## Determination of the biaxial strain in its plane at which In2SeS (single layer) attains a given minimum direct gap

The minimum direct gap of In2SeS (single layer) is to be brought to 2.152 eV, with a tolerance of 0.030 eV, by varying the biaxial strain in its plane. All values are obtained from r2SCAN calculations in VASP. The settings at which a calculation may be performed are restricted to -1.2, 0, +1.2 and +2.4 %.

A starting value of 2.358 eV is obtained at −1.2 %. At the first setting, which lies at one end of those available, the value is too high. It follows that the next candidate is 0 %. This run gives 2.136 eV.

This value is accepted, as it lies within the tolerance of the target. From interpolation between the runs, the setting for exactly 2.152 eV is estimated to be about −0.09 %.